Determination of the pressure at which NbN (WC type) attains a specified density

At what pressure does the density of NbN (WC type) reach 8.474 g/cm³, within 0.010 g/cm³? Calculations with PBEsol in Quantum ESPRESSO 7.5 are used to answer this. Only the settings 0, 3, 6, 9 and 12 GPa may be used for the runs.

The initial run is made at 0 GPa and gives 8.327 g/cm³. The value so far is too low. Since pressure raises the density, the next setting is 3 GPa, which gives 8.400 g/cm³. A linear estimate from the last two results places the target near 6.0 GPa. The closest setting that can be used is 6 GPa, which yields 8.471 g/cm³. The result meets the target within the tolerance, and the search stops here, after three runs.